# Search over share of Hf replaced by Ti for a wanted band gap of HfO2 (P4_2/nmc)

For HfO2 (P4_2/nmc), the share of Hf replaced by Ti was sought at which the band gap equals 5.53 eV, within 0.07 eV. The answer was obtained from PBE0 calculations in VASP. All structures used here had first been relaxed with PBE. Only 0, 25, 50, 75 and 100 % are available as settings for these runs.

First, a run at 100 % was made, giving 4.71 eV.

Since the first run already used an extreme setting and its value came out too low, the search could only continue in one direction. The next run was made at 50 %, which gave 5.57 eV.

The tolerance is met by this value, so the search was concluded.

An interpolation between the runs places exactly 5.53 eV at about 52.3 %.